In this part we want to find which of 13 crystals that contain niobium has a maximum zone-centre phonon frequency without LO shift of 604.9 cm⁻¹, within 20.0 cm⁻¹. The maximum zone-centre phonon frequency without LO shift is calculated for one candidate at a time with PET-OMat-S in UPET.

From earlier calculations we already know the mean nearest-neighbour distance for every candidate. These values are shown here:

```json
[
  {"candidate": "TiNbAl2Cu4", "structure": "P4/mmm", "mean nearest-neighbour distance (Å)": 2.607},
  {"candidate": "HfTaNbN3", "structure": "Imm2", "mean nearest-neighbour distance (Å)": 2.197},
  {"candidate": "HfTaNbC3", "structure": "Imm2", "mean nearest-neighbour distance (Å)": 2.256},
  {"candidate": "NbRu3Si2", "structure": "P4/mmm", "mean nearest-neighbour distance (Å)": 2.558},
  {"candidate": "Ti3Nb2Cu5", "structure": "P3m1", "mean nearest-neighbour distance (Å)": 2.659},
  {"candidate": "TiNbCo2Si2", "structure": "P2_1/m", "mean nearest-neighbour distance (Å)": 2.391},
  {"candidate": "NbCd2C2", "structure": "Imm2", "mean nearest-neighbour distance (Å)": 2.206},
  {"candidate": "Nb5VN3", "structure": "Cm", "mean nearest-neighbour distance (Å)": 2.112},
  {"candidate": "HfNbSiGe", "structure": "P2_1/m", "mean nearest-neighbour distance (Å)": 2.591},
  {"candidate": "Nb2Ru9Mo", "structure": "P4/mmm", "mean nearest-neighbour distance (Å)": 2.723},
  {"candidate": "HfNbSiC", "structure": "P4/mmm", "mean nearest-neighbour distance (Å)": 2.447},
  {"candidate": "Nb5Mo3", "structure": "R32", "mean nearest-neighbour distance (Å)": 2.663},
  {"candidate": "Nb2Pd3S8", "structure": "Pbam", "mean nearest-neighbour distance (Å)": 2.372}
]
```

For crystals that contain niobium, a larger mean nearest-neighbour distance usually goes along with a lower maximum zone-centre phonon frequency without LO shift, based on earlier results. This helped us choose the next candidate.

The first candidate is Nb2Pd3S8, and its maximum zone-centre phonon frequency without LO shift comes out as 378.3 cm⁻¹. That falls short of the target. Moving to a smaller mean nearest-neighbour distance, we tried Nb5VN3 at 2.112 Å, which gives 586.5 cm⁻¹. This matches 604.9 cm⁻¹ within the tolerance, so the search is over.